Screening of crystals that contain gallium for a given mean nearest-neighbour distance

The goal is a crystal with a mean nearest-neighbour distance of 3.1156 Å, within 0.0400 Å. The candidates are 13 crystals that contain gallium. We compute them one after another with PBE in the unnamed plane-wave code.

We list the candidates together with their known mean atomic masses.

| candidate | structure | mean atomic mass (u) |
|---|---|---|
| Ti6GaPb | P-6m2 | 70.52 |
| Al5GaAs6 | C2/m | 54.51 |
| Mn2GaTlCo4 | R-3m | 77.46 |
| Al5GaAs3P3 | P31m | 43.53 |
| GaN | P6_3/mmc | 41.87 |
| Al5Ga4In3As12 | P1 | 69.06 |
| Mg6Al3GaO12 | Cm | 22.20 |
| Sc3Zn2GaO8 | R-3m | 33.10 |
| GaAlAs2 | P3m1 | 61.64 |
| GaSn | CsCl type | 94.22 |
| Al3GaAsP3 | Cm | 39.81 |
| GaIn5P6 | Cm | 69.14 |
| GaIn4As5 | I-4m2 | 90.36 |

In earlier results for crystals that contain gallium, a higher mean atomic mass usually accompanies a larger mean nearest-neighbour distance. Candidates are chosen with this in mind.

The search begins with GaIn4As5. Its mean nearest-neighbour distance is 2.6295 Å. This falls short of the target. The next candidate has a higher mean atomic mass. We choose GaSn, with 94.22 u, which yields 3.1337 Å. The target, 3.1156 Å, is thus met by this crystal. In total the search took two runs.